Effect of biaxial strain in the (001) plane on the in-plane stress of Ge3SnSe4 (C2/m), with a target value in view

Question: what biaxial strain in the (001) plane gives Ge3SnSe4 (C2/m) an in-plane stress of -1.366 GPa, within 0.100 GPa? The runs below use PBEsol as implemented in GPAW. I can run calculations only at the following settings: -1, -0.5, +0.5 and +1 %.

My first run is at -0.5 %. It gives -0.664 GPa. The value so far is too high. Since more stretching needs more tensile stress, I moved to -1 %, which gives -1.348 GPa. It matches the target of -1.366 GPa within the tolerance. Search complete.